**The transverse strain of Si7Sn (P2_1/m) as a function of strain along [001] under uniaxial stress**

We ask at which strain along [001] under uniaxial stress the transverse strain of Si7Sn (P2_1/m) reaches -0.201 %, within 0.040 %, and answer with LDA calculations in VASP 6.6.1. Runs are available at -1.6, -0.8, +0.8 and +1.6 % and at no other setting.

The first run, at -0.8 %, gives 0.209 %.

It is known that a crystal that is stretched in one direction usually shrinks across it. As the present result is too high, the search continues with +0.8 % and finds -0.215 %.

This falls inside the tolerance, and no further run is needed.

Between the runs, the value would reach exactly -0.201 % at about +0.747 %.